The aim is to find the pressure at which LiAu2Sb2 (I4/mmm) has a mean nearest-neighbour distance of 2.906 Å (tolerance 0.001 Å). Calculations were run with r2SCAN in the unnamed code. The available settings are limited to 0, 0.5, 1 and 1.5 GPa.

The first run, at 0 GPa, gives 2.927 Å. The current value is too high, and pressure usually brings the atoms closer together. The search therefore continued with 0.5 GPa, which produced 2.920 Å. On a straight-line estimate the target falls at about 1.50 GPa, so the next run is at the nearest setting, 1.5 GPa. It gives 2.906 Å. The value is accepted, being within the tolerance, and the search ends.